We want the maximum zone-centre phonon frequency without LO shift of Ge5Sn3 (P3m1) to equal 238.30 cm⁻¹, within 0.60 cm⁻¹. The setting we vary is the pressure. Each run is a GFN1-xTB calculation in tblite 0.8.0. Only the following settings can be chosen for a run: 0, 0.5, 1 and 2 GPa.

We begin at 0 GPa. The first run gives 236.80 cm⁻¹. A result that is too low at the outermost setting leaves only one direction open. The subsequent run therefore used 0.5 GPa, for which the value was 238.62 cm⁻¹. This value lies within the tolerance. The search ends after two runs.